The task is to find, among 14 crystals that contain magnesium, a crystal whose minimum direct gap is 1.858 eV, with a tolerance of 0.090 eV. Each candidate is calculated in turn using LDA in GPAW. All structures had first been relaxed with PBE, and the calculations were then done on them.

For each candidate we already know the mean atomic mass, as listed below.

```
candidate         mean atomic mass (u)
LaMgAlO4 (I4mm)                  36.31
Mg2TeS (P-4m2)                   52.07
MgZn2O3 (Cmc2_1)                 33.84
MgZnSiGeO6 (R3)                  28.64
Mg4Te3Se (P3m1)                  69.87
Sr2MgMoO6 (I4/m)                 39.15
MgZnO2 (C2/m)                    30.42
Mg2PBr (R3m)                     39.87
Mg3Se2S (P-6m2)                  43.82
MgMoPb2O6 (I4/m)                 63.06
MgSnP2 (I-42d)                   51.24
MgSi2SnO7 (C2)                   28.29
MgCdTe2 (P-4m2)                  97.98
MgTi2O5 (Cmcm)                   25.00
```

Earlier results for crystals that contain magnesium show that those with a higher mean atomic mass mostly have a smaller minimum direct gap. This guides the choice of the next candidate.

1. The first candidate is MgCdTe2, whose minimum direct gap comes out as 1.118 eV.
2. That is too low, so the next candidate is a crystal with a lower mean atomic mass: MgMoPb2O6, whose mean atomic mass is 63.06 u. It gives 1.921 eV.

That matches the target, 1.858 eV, and the search ends here.